Among 9 crystals of space group Pm, I looked for one with an effective electron mass of 0.12 mₑ, within 0.03 mₑ, calculating the effective electron mass with PBE in VASP for one candidate at a time. The table below lists the band gap of each candidate, as known from earlier calculations.

| candidate | band gap (eV) |
|---|---|
| ZrSi3GeSnN8 | 1.9 |
| Ba2SrTi3O9 | 2.2 |
| Al2GaSb2As | 0.4 |
| BaTiSnPbO6 | 2.0 |
| SrCaHf2O4F4 | 4.6 |
| Ga8As7P | 0.3 |
| Mg8TeSeS6 | 2.0 |
| YScBN3 | 0.9 |
| ZnAl6SnN8 | 2.2 |

Earlier results for crystals of space group Pm show that those with a larger band gap mostly have a larger effective electron mass. I used this to guide the choice of candidates.

The first candidate was Ba2SrTi3O9, for which the effective electron mass came out as 0.82 mₑ.

To bring the value down, the next crystal needed a smaller band gap. I took Al2GaSb2As, with 0.4 eV, and the result was 0.05 mₑ.

The result being too low, the next candidate was YScBN3, which has a larger band gap (0.9 eV). It gave 0.69 mₑ.

I regret that the search ended without finding a crystal that meets the requirement. By the rule that guided it and by the results obtained, the band gap of the wanted crystal should fall between 0.4 eV and 0.9 eV. No untried candidate lies in that interval. Of all the crystals computed, Al2GaSb2As came closest, with 0.05 mₑ.